Setting the mean nearest-neighbour distance of Al2PN (P3m1) by adjusting the share of P replaced by As

Here the goal is a mean nearest-neighbour distance of 2.053 Å for Al2PN (P3m1), within 0.001 Å, and the setting to vary is share of P replaced by As. All runs use PET-OMAD-S in UPET. Keep in mind that calculations could only be done for 0, 33.3, 66.7 and 100 %.

The first run, at 33.3 %, gives 2.035 Å. Since the value is too low and a single point gives no direction, I tried 66.7 % next, which gives 2.044 Å. That moved the right way but not far enough, so the next run is at 100 %, further on. It gives 2.053 Å. That is within tolerance of the target, so the search stops here.